Here we search among 10 films with (001) faces that contain germanium for one with a work function of 4.659 eV, within 0.020 eV. Each candidate is calculated in turn with PBEsol in Quantum ESPRESSO.

Before starting, we gather the mean nearest-neighbour distances of the candidates from earlier calculations, as shown in the table below.

```
candidate	crystal structure	film	mean nearest-neighbour distance (Å)
RuGe(001)	P2_13	9.7 Å	2.454
CrAl2FeGe2(001)	P-4m2	23.0 Å	2.508
PdGe(001)	Pnma	12.4 Å	2.488
GeO2(001)	I4_1/amd	4.6 Å	1.908
TiRuGe(001)	P4/nmm	12.1 Å	2.580
ZrGe2(001)	Cmcm	9.4 Å	2.631
ZrGe(001)	rock salt	21.6 Å	2.680
AlRu2Ge2(001)	–	7 Å, Ge at the surface	2.568
TiGe2(001)	Fddd	6.5 Å	2.636
MnGe(001)	P2_13	9.4 Å	2.414
```

Among films with (001) faces that contain germanium, a larger mean nearest-neighbour distance has mostly gone together with a smaller work function in earlier results. This helps us decide which candidate to try.

For the first candidate, CrAl2FeGe2(001), the calculation gives 4.498 eV. The result is below the target, so we pick a crystal with a smaller mean nearest-neighbour distance. RuGe(001), at 2.454 Å, gives 4.669 eV. So this is the crystal in question, and no further candidates need to be checked.